Searching crystals that contain lead for a target effective electron mass

We look among 11 crystals that contain lead for one with an effective electron mass of 0.732 mₑ, to within 0.020 mₑ. Each candidate is calculated separately with PBE in VASP 6.6.1. The band gaps of the candidates, known from earlier calculations, are as follows:

```
candidate          band gap (eV)
CsNaPb2F6 (R3)               3.8
RbPb2IO6 (Fm-3m)             1.9
ZnPbCl6 (R-3)                0.8
Pb2SeS (Pmm2)                0.5
RbPbI2Br (P4/mmm)            1.5
Si3Pb2C5 (C2)                1.7
LaTaPb2O6 (Amm2)             2.6
Cd3PbSe2S2 (Pm)              0.8
CsPbIBr2 (P4/mmm)            1.6
Pb5Te3SeS (I4mm)             0.5
Cd2PbSeS2 (P3m1)             1.2
```

Earlier results for crystals that contain lead show that those with a larger band gap mostly have a larger effective electron mass. We use this to guide the choice of the next candidate. We start with Pb2SeS. It gives 0.128 mₑ. Too low. We move to a crystal with a larger band gap, namely CsNaPb2F6 (3.8 eV), which gives 0.740 mₑ. This crystal falls within the tolerance of the target, so the search ends with it.